For ScInN2 (P-6m2), the strain along [0001] under uniaxial stress is to be found at which the density comes to 5.391 g/cm³ ± 0.006 g/cm³. Each setting is calculated with PBE in Quantum ESPRESSO 7.5. The possible settings for a run are limited to 0, +1.2, +2.4 and +3.6 %, so the answer has to be found among these values.

Starting at 0 %, the result is 5.441 g/cm³. So far the result is too high. It is known that stretching a crystal usually lowers its density. The search therefore continues with +1.2 %, and the calculation returns 5.411 g/cm³.

Assuming a straight-line dependence through the last two runs, the target would be met at about +2.0 %. At +2.4 %, the nearest available setting, the result is 5.379 g/cm³. The target of 5.391 g/cm³ lies between the results for +1.2 % and +2.4 %, which are neighbouring settings, but neither result is within the tolerance. The closest is +2.4 %, with 5.379 g/cm³. A straight line between the two results reaches the target at about +1.9 %.